## Al4TeSe2S (single layer) and strain along the line at right angles to a shortest lattice vector under uniaxial stress: a step-by-step search for a wanted film height

The task is to find the strain along the line at right angles to a shortest lattice vector under uniaxial stress at which Al4TeSe2S (single layer) has a film height of 5.025 Å, give or take 0.007 Å. We use PET-OMAD-S+D3(BJ) in UPET and try one setting after another. Only 0, +1, +2 and +4 % are available as settings for the runs, and any answer must be chosen from among them.

A first run at 0 % gives us 5.167 Å. Since the first run sat at the edge of the available settings and its value was too high, all remaining candidates lie on one side. Of these, +2 % comes next, and it gives 5.074 Å. Using a straight line through the last two points, we estimate that the target lies at about +3.1 %. The run at +4 %, the nearest available setting, yields 5.023 Å. This is close enough to 5.025 Å to count as a match, so no further runs are needed. In total we made three runs.

All the runs from this walk-through are gathered in the next table, listed from first to last.

<table>
<tr><th>strain (%)</th><th>height (Å)</th></tr>
<tr><td>0</td><td>5.167</td></tr>
<tr><td>2</td><td>5.074</td></tr>
<tr><td>4</td><td>5.023</td></tr>
</table>